We want the shear strain between [001] and [010] at which the maximum atomic spin moment of TaCoCu (Cmcm) comes to 0.977 μB, give or take 0.009 μB. Calculations with PBE in SIESTA 5.4.2 should tell us. The geometries were taken as relaxed with PBEsol, a different method from the one used for these results. For this study, runs are limited to 0, +1.5, +3 and +4.5 %, with nothing in between.

At +1.5 %, the first result is 0.913 μB. This falls short of the target, but from one run the direction is unclear. A run at +4.5 % gives 1.025 μB. The straight line through the two most recent runs hits the target around +3.2 %. At +3 %, the nearest available setting, we get 0.973 μB. Good enough: it is inside the tolerance band around 0.977 μB, so no further runs are needed.